For Hg3Pb2S5 (I-4m2), we search for the biaxial strain in the (001) plane at which the volume per atom equals 28.219 Å³ within 0.030 Å³. All runs use PBEsol in Quantum ESPRESSO. The set of possible settings consists of -3, -2, -1 and 0 % and nothing in between.

At -2 %, the first calculation yields 28.404 Å³. The current result is too high. We use the fact that stretching a crystal usually gives it more volume and choose -3 % as the next setting. This run gives 28.199 Å³. We accept this result, since it falls within the tolerance around the target 28.219 Å³. The search ends after two runs.